We search for the biaxial strain in the (0001) plane at which the volume per atom of IrRu (WC type) reaches 13.926 Å³ within 0.030 Å³, using PET-OMat-S calculations in UPET. The available settings are limited to -3, -2, -1 and 0 %.

The first run, at 0 %, gives 14.136 Å³. So far the result is too high. From physics, stretching a crystal usually gives it more volume. This points to −2 %, and the run gives 13.758 Å³. From a straight line through the two most recent runs, the target lies at roughly −1.1 %. At −1 %, the closest available setting, we find 13.944 Å³. This value is within the tolerance, which ends the search.

The next table records the complete sequence of runs described in this section, in the order in which we made them.

| strain (%) | volume per atom (Å³) |
|---|---|
| 0 | 14.136 |
| −2 | 13.758 |
| −1 | 13.944 |